Finding a wanted density among crystals of space group I-4m2 that contain tin

Which of 10 crystals of space group I-4m2 that contain tin has a density of 6.571 g/cm³, within 0.100 g/cm³? Each candidate is calculated in turn. The calculations use PBE in the unnamed code.

Each candidate's mean atomic mass is given in the following table.

```
candidate   mean atomic mass (u)
Ce2SiSnO8                   46.3
LaGeSn                     110.1
GaSn                        94.2
GaIn2Sn3                   109.2
HfSi2SnO8                   40.1
InSn                       116.8
LaGdGe2Sn2                 113.1
Si2Ge3Sn                    65.5
SrCaHgSn                   111.7
Si9Sn                       37.1
```

Among crystals of space group I-4m2 that contain tin, a higher mean atomic mass mostly goes with a higher density. Earlier results show this. The choice of candidate follows from it.

The first candidate is LaGdGe2Sn2. Its density comes out at 6.981 g/cm³. The result is above the target. So a crystal with a lower mean atomic mass comes next: LaGeSn, at 110.1 u. It yields 6.573 g/cm³. It matches the target of 6.571 g/cm³. The search stops after two runs.